At which biaxial strain in the (0001) plane does the volume per atom of Hf3Si3N8 (R3) come to 12.21 Å³, within 0.04 Å³? We answer this with MS2 calculations in VASP. The workflow supports runs at 0, +1.5, +3 and +4.5 % and at no other settings.

The first run, at 0 %, gives 11.47 Å³. So far the result is too low. We know that stretching a crystal usually gives it more volume, and that points the search toward +3 %. The run with +3 % gave 11.98 Å³.

Following a straight line through the last two runs, the target falls at about +4.4 %. So the next run is at +4.5 %, the nearest available setting, giving 12.19 Å³. That is within the tolerance, so the search stops here.

The table below lists every run from this section in the order it was carried out.

```
strain (%),volume per atom (Å³)
0,11.47
3,11.98
4.5,12.19
```